For Pt8Si5Ge3 (Pm), the strain along [100] under uniaxial stress is varied until the density reaches 12.695 g/cm³ within 0.006 g/cm³. Each run is an r2SCAN calculation in the unnamed code. No values are stored for settings other than -1, 0, +1 and +2 %.

Starting at 0 % gives a value of 12.765 g/cm³. So far the result is too high, and stretching a crystal usually lowers its density. This points to +2 % as the next setting. It gives 12.694 g/cm³. Since this lies within the tolerance of the target, no further runs are needed.